### Finding the biaxial strain in the (100) plane at which Sc3Al2N5 (C2/m) reaches a given strain normal to the plane

At which biaxial strain in the (100) plane does the strain normal to the plane of Sc3Al2N5 (C2/m) come to 0.777 %, to within 0.200 %? We answer this question with PBEsol calculations in VASP. Runs may be carried out at -3, -1.5, +1.5 and +3 %, and at no other settings.

A first calculation at +1.5 % gives a value of -0.701 %. Because a crystal that is stretched in a plane usually gets thinner across it, a result that is too low tells us on which side of the current setting to look. The next run uses -3 % and yields 1.673 %.

From a linear estimate based on the last two runs, the target should be reached at about -1.3 %. The run at -1.5 %, the nearest possible setting, gives 0.783 %. The result therefore meets the target within the tolerance. In total, three runs were needed.